Finding a crystal with a set formation energy among crystals of space group P-31m

The question is which of 8 crystals of space group P-31m has a formation energy of −1.2209 eV/atom, within 0.0500 eV/atom. The formation energy is calculated with r2SCAN in VASP 6.6.1, one candidate at a time. Input data: the volume per atom of each candidate, from earlier calculations.

| candidate | volume per atom (Å³) |
|---|---|
| LiAlPb2O6 | 11.3 |
| Zr10AlSnPb6 | 22.7 |
| LiGaPb2O6 | 11.8 |
| SrGeTeS6 | 25.0 |
| SrAs2S6 | 23.6 |
| BaMo2O6 | 15.3 |
| LiInPb2O6 | 13.1 |
| PbAs2O6 | 12.7 |

Among crystals of space group P-31m, a larger volume per atom mostly goes with a higher formation energy. Earlier results show this. The search uses it as a guide. The first calculation is for SrGeTeS6. The result is −0.3813 eV/atom. The last result is too high. A crystal with a smaller volume per atom is next. This is BaMo2O6, with a volume per atom of 15.3 Å³. It gives −2.4450 eV/atom. Linear estimate: volume per atom of about 21.1 Å³. Nearest remaining candidate: Zr10AlSnPb6, at 22.7 Å³. Result: −0.4680 eV/atom. Outcome: no crystal found. Range expected for the volume per atom: 15.3 Å³ to 22.7 Å³. This range follows from the results so far and the search rule. No untried candidate lies within it. Closest result: −0.4680 eV/atom, obtained for Zr10AlSnPb6. Runs made in total: three runs.